### Selecting from crystals that contain phosphorus for a required minimum direct gap

We look for a crystal with a minimum direct gap of 1.03 eV, give or take 0.09 eV, among 13 crystals that contain phosphorus. Each candidate is calculated in turn with LDA in SIESTA. The crystal structures had been relaxed with PBE before these calculations. We start from the known mean atomic mass of each candidate, listed here.

```json
[
  {"candidate": "Li3PS4 (I-42m)", "mean atomic mass (u)": 22.50},
  {"candidate": "Li5ZrP3 (C2/c)", "mean atomic mass (u)": 24.32},
  {"candidate": "AlIn5P6 (Pm)", "mean atomic mass (u)": 65.58},
  {"candidate": "Al2Ga3As4P (R3m)", "mean atomic mass (u)": 59.38},
  {"candidate": "ScGa2BP4 (Pm)", "mean atomic mass (u)": 39.89},
  {"candidate": "Al6SbAs4P (Cm)", "mean atomic mass (u)": 51.19},
  {"candidate": "Al6Sb2As3P (P3m1)", "mean atomic mass (u)": 55.10},
  {"candidate": "Li6AsP (P-6m2)", "mean atomic mass (u)": 18.44},
  {"candidate": "Li5TiP3 (C2/c)", "mean atomic mass (u)": 19.50},
  {"candidate": "Li5HfP3 (C2/c)", "mean atomic mass (u)": 34.01},
  {"candidate": "AlP (wurtzite)", "mean atomic mass (u)": 28.98},
  {"candidate": "Sc2P3H3O9 (P6_3/m)", "mean atomic mass (u)": 19.40},
  {"candidate": "AlGaSbP (R3m)", "mean atomic mass (u)": 62.36}
]
```

In crystals that contain phosphorus, as earlier results show, the minimum direct gap mostly decreases as the mean atomic mass becomes higher. This served as our guide in the search. The first candidate is AlIn5P6, and its minimum direct gap comes out as 0.72 eV. The result is below the target. We therefore pick Al2Ga3As4P, whose mean atomic mass is lower at 59.38 u, and obtain 0.76 eV. The last result falls short, so we go to Al6Sb2As3P, where the mean atomic mass is lower (55.10 u). The calculation gives 0.32 eV. Here the result for Al6Sb2As3P went against the trend in mean atomic mass, moving away from the target. We take this into account and continue. To bring the value up, we take ScGa2BP4, which has a lower mean atomic mass (39.89 u). This gives 0.86 eV. The next candidate is chosen with a straight line through the last two results, which meets the target at a mean atomic mass of about 35.10 u. This is closest to Li5HfP3 (34.01 u), which gives 0.99 eV. This is within the tolerance of the target value, so this crystal is the one we wanted and no further candidates need to be checked.